Screening of crystals of four elements for a chosen refractive index at 589 nm with excitons

Goal: a refractive index at 589 nm with excitons of 2.326 (tolerance 0.020) among 16 crystals of four elements. Method: HSE06+BSE in VASP, one candidate per run. Structural relaxation was done separately, with r2SCAN, before these runs.

For each candidate, the energy of the first bright exciton from earlier calculations is as follows.

| candidate | first bright exciton (eV) |
|---|---|
| Na2BeSnS4 (I-4) | 3.08 |
| SrCaTi2O6 (R3) | 4.36 |
| SrAl2Ge2O8 (P-3) | 4.91 |
| Ba3TaNbO8 (R3m) | 5.07 |
| Ti2SnPbO6 (I4mm) | 2.88 |
| CuCSN (R3m) | 3.51 |
| MgZrTiO5 (Cmc2_1) | 4.07 |
| CuBC4N4 (P-43m) | 3.49 |
| Sc2SiSnO7 (Cm) | 5.18 |
| YScV2O8 (I-4) | 3.47 |
| TiZn2SnO6 (R3) | 4.11 |
| Zr2GeSnO8 (I-4) | 4.92 |
| Zr2TiGeO8 (I-4) | 4.46 |
| Mg2TiSnO6 (R3) | 4.13 |
| YScNb2O8 (I-4) | 4.70 |
| SiBPN4 (R3) | 5.22 |

To choose among the candidates, I rely on earlier results for crystals of four elements, which show that those with a higher energy of the first bright exciton mostly have a lower refractive index at 589 nm with excitons. I started with Sc2SiSnO7 and obtained 1.987. The result is below the target. Next came TiZn2SnO6, with a lower energy of the first bright exciton of 4.11 eV, which gave 2.292. Linear estimate: energy of the first bright exciton of about 3.99 eV. Nearest remaining candidate: MgZrTiO5, 4.07 eV. Result: 2.147. For MgZrTiO5 the value moved the wrong way, so the energy of the first bright exciton is only a rough guide. The search continued. To bring the value up, I picked YScV2O8, with a lower energy of the first bright exciton (3.47 eV), and got 2.333. This is the crystal the search was meant to find, and no further candidates need checking.